The task is to find the biaxial strain in the (010) plane that brings the band gap of Si3SnO8 (C2/m) to 3.56 eV, within 0.02 eV. Each run is a calculation with PBEsol in VASP. The choice of setting is limited. A run can be made at -2, -1, 0, +1 and +2 % only.

We begin at 0 %. The result is 3.32 eV. So far the value is too low. To learn which way to go, we calculate at -2 % as well. This gives 3.55 eV. This is within the tolerance. No further run is needed.